Searching crystals that contain titanium for a target density

We have 13 crystals that contain titanium and want the one whose density is 9.850 g/cm³, within 0.200 g/cm³. Each candidate gets its own SevenNet-l3i5 calculation in SevenNet, one after another. For every candidate the mean atomic mass is already known, and here it is:

```
candidate	mean atomic mass (u)
SrCaTi2O6 (I-42m)	31.94
TiFe2 (P6_3/mmc)	53.19
HfTi4Nb5Si6 (Amm2)	62.69
Ti3Co2NiSi3 (Amm2)	44.93
Mg2Ti3SnO10 (Cm)	29.43
ZrTi6N7 (C2/m)	34.03
Ti2MnIr (P4/mmm)	85.72
TiTaC (P3m1)	80.28
TiCoSi (half-Heusler)	44.96
Ti2MoN3 (Immm)	38.95
LiLaHfTiO6 (F-43m)	46.82
BaSr2HfTi2O9 (P-3m1)	48.72
Sr2TiRuO6 (P4/mbm)	42.02
```

So, going by earlier results for crystals that contain titanium, a higher mean atomic mass mostly means a higher density, and that is how the candidate is chosen.

We start with Ti3Co2NiSi3, and its density comes out as 5.717 g/cm³. We're below the target, so we pick Ti2MnIr, whose mean atomic mass of 85.72 u is higher. That gives 9.843 g/cm³. So the search stops here, since this crystal is the one we were after, found after two runs.